### The mean nearest-neighbour distance of Ga2O3 (C2/m) as a function of biaxial strain in the (010) plane

The aim here is to find the biaxial strain in the (010) plane at which the mean nearest-neighbour distance of Ga2O3 (C2/m) reaches 1.881 Å, within 0.002 Å. The calculations use r2SCAN in the unnamed code. Only the settings -1.5, 0, +1.5 and +3 % were available for the calculations.

Our first run is at 0 %, and it comes out at 1.862 Å. The value so far is too low. Since stretching a crystal usually moves its atoms apart, the next setting should lie on the side that corrects this, so we try +1.5 %, which gives 1.873 Å.

A straight line through the last two runs reaches the target at about +2.6 %. The nearest available setting is +3 %, which gives 1.882 Å. With this result inside the tolerance, we can stop the search.